We search 11 crystals of space group C2/m for one with a maximum zone-centre phonon frequency without LO shift of 457.4 cm⁻¹ within 20.0 cm⁻¹, calculating the maximum zone-centre phonon frequency without LO shift with SevenNet-l3i5+D3(BJ) in SevenNet 0.13.0 for one candidate at a time. The following table gives the mean atomic mass of each candidate, available before the search.

\begin{tabular}{lr}
\hline
candidate & mean atomic mass (u) \\
\hline
Sc4GeO8 & 29 \\
SiBr3 & 67 \\
LiBiCl4 & 60 \\
Y6TaNbO14 & 47 \\
Mg3Bi2S2Cl8 & 56 \\
MgGeO3 & 29 \\
SiCl3 & 34 \\
Zn3Bi2S2Cl8 & 64 \\
Mg4NiO5 & 24 \\
MgZnH4O4 & 16 \\
PtSn2Se2S4 & 80 \\
\hline
\end{tabular}

Among crystals of space group C2/m, a higher mean atomic mass mostly goes with a lower maximum zone-centre phonon frequency without LO shift in earlier results. We use this trend to choose the next candidate. We start with SiCl3, whose maximum zone-centre phonon frequency without LO shift comes out at 570.5 cm⁻¹. The value exceeds the target, and we choose Mg3Bi2S2Cl8, whose mean atomic mass is higher at 56 u. It gives 462.6 cm⁻¹. The result identifies this crystal as the one sought.